The aim is to find the pressure at which the density of GaInTe2 (I222) comes to 6.310 g/cm³, within 0.020 g/cm³, using r2SCAN+rVV10 calculations in the unnamed plane-wave code. The accessible settings are limited to 0, 0.5, 1 and 2 GPa, and no intermediate values can be run.

At 0 GPa, the first run gives 6.098 g/cm³. Physically, pressure raises the density. The value so far being too low, the next run uses 0.5 GPa and produces 6.211 g/cm³. A straight line through the last two runs reaches the target at about 0.94 GPa. The nearest available setting is 1 GPa, which gives 6.319 g/cm³. This meets the target of 6.310 g/cm³ within the tolerance, and no further runs are needed after three runs.